The question is at which shear strain between [100] and [001] the minimum direct gap of ScAlN2 (P4/mmm) reaches 1.71 eV, within 0.01 eV. Calculations with G0W0@PBE in VASP 6.6.1 answer it. Before these calculations, the structures were relaxed with r2SCAN. Runs could be performed at 0, +1.5, +3 and +4.5 % and at no other settings.

The search starts at 0 %, which gives 1.83 eV.

The first run, at the extreme end of the available settings, gives a value above the target, so only the settings on one side remain. The next is +3 %, which gives 1.71 eV. This falls within the tolerance, which concludes the search.